Biaxial strain in the (001) plane as a control on the longitudinal speed of sound of SiO2 (rutile)

The aim is to find the biaxial strain in the (001) plane at which SiO2 (rutile) attains a longitudinal speed of sound of 11.666 km/s, to within 0.040 km/s. Calculations with PBEsol in Quantum ESPRESSO 7.5 provide the answer. We restrict the runs to -3, -2, -1 and 0 %, and no intermediate settings are computed.

We begin at −1 % and obtain 11.933 km/s. The value lies above the target. One run alone does not reveal the direction, so we try 0 % next and obtain 11.669 km/s. With this result inside the tolerance, the search concludes.